At which pressure does the volume per atom of ZnCu2SnO4 (P4mm) come to 12.547 Å³, within 0.070 Å³? Calculations with PBE+D3(BJ) in VASP 6.6.1 answer this. Runs are available only at the following settings: 0, 1, 2, 3 and 4 GPa.

Starting at 0 GPa, the calculation gives 13.621 Å³.

The value so far is too high. Since pressure lowers the volume per atom, the next setting to try is 1 GPa, and it gives 13.196 Å³.

The last step went the right way but not far enough, so the next run goes further, to 3 GPa. It gives 12.573 Å³.

That is within the tolerance, so the search ends here.